## Which of the crystals of space group Imm2 that contain phosphorus has the bulk modulus we are after?

We have 14 crystals of space group Imm2 that contain phosphorus and want one whose bulk modulus is 47.1 GPa, give or take 5.0 GPa. The bulk modulus is calculated with UPET at the PET-OMAD-S level, one crystal at a time. Earlier calculations provide the following values of the formation energy for the candidates.

```
candidate    formation energy (eV/atom)
In3As2P                           -0.20
Al3PN2                            -1.00
GaIn4Sb4P                         -0.08
Al2Ga2InP5                        -0.42
Ta2Nb4AsP5                        -1.01
Al7GaAs6P2                        -0.44
Ga3AsP2                           -0.37
Ga3As2P                           -0.34
Ta2AsP                            -0.81
Al3As2P                           -0.47
Al3SbAsP                          -0.33
Ga5Bi3P2                          -0.06
Al2InP3                           -0.44
Ga2In3As2P3                       -0.24
```

Earlier results for crystals of space group Imm2 that contain phosphorus show that those with a higher formation energy mostly have a lower bulk modulus. We use this to guide our choice.

The search starts with Ga3AsP2, for which we obtain 72.5 GPa. We are above the target, so we go to In3As2P, whose formation energy is higher at -0.20 eV/atom. This gives 56.2 GPa. Fitting a straight line to the last two results, we expect the target near a formation energy of -0.11 eV/atom. We try GaIn4Sb4P, the nearest remaining candidate at -0.08 eV/atom, and get 44.9 GPa. The result is near enough to 47.1 GPa, and this crystal is the one we wanted.